## Selecting a crystal from the point defects in crystals that contain tungsten by its change in volume per atom

We sought which of 14 point defects in crystals that contain tungsten has a change in volume per atom of 1.6 %, within 0.2 %, calculating the change in volume per atom one candidate at a time with optB88-vdW in CP2K. The distance to the site's neighbours of each candidate is known from earlier calculations and is listed in the following table.

| candidate | crystal structure | defect | mean distance to neighbours (Å) |
|---|---|---|---|
| NbWSe3S | P3m1 | 8.33% Bi | 2.9652 |
| NbWTe2S2 | P-6m2 | In-doped, cell of 24 atoms | 2.6745 |
| W3MoTe2Se6 | Pmm2 | I-doped, cell of 24 atoms | 2.8071 |
| HfWTe3S | P3m1 | In-doped, cell of 24 atoms | 2.7416 |
| TaWMo2Si8 | Pmmm | 12.5% In | 2.8217 |
| TaWTe2Se2 | P3m1 | Bi-doped, cell of 24 atoms | 2.8813 |
| WTeS | P-3m1 | As-doped, −2.25% biaxial strain in the (0001) plane, cell of 24 atoms | 2.5813 |
| WMoS4 | Pmma | N-doped, cell of 24 atoms | 2.0167 |
| W3MoTe4Se4 | Pm | 25% Br | 2.6440 |
| WMoSe4 | P-6m2 | 6.25% Sb | 2.7913 |
| W2TeSe3 | P3m1 | 8.33% Cl | 2.5382 |
| TiRu5W4 | P4/mmm | 12.5% Ta | 2.8187 |
| VCrWN3 | P3m1 | 16.7% C | 2.1122 |
| W2TeSe2S | P3m1 | P-doped, cell of 24 atoms | 2.4312 |

The choice among the candidates is guided by earlier results for point defects in crystals that contain tungsten, in which a larger distance to the site's neighbours mostly came with a larger change in volume per atom.

1. A first calculation for In-doped HfWTe3S gives 1.0 %.
2. With the result below the target, we turned to TiRu5W4 with 12.5% Ta, whose distance to the site's neighbours of 2.8187 Å is larger, and found 0.6 %.
3. For TiRu5W4 with 12.5% Ta, the result moved away from the target rather than toward it, indicating that more than the distance to the site's neighbours is at play. As the result is too low, NbWSe3S with 8.33% Bi was taken next because of its larger distance to the site's neighbours, 2.9652 Å, and it gives 1.7 %.

With this result, the search has found the crystal it was looking for, after three runs.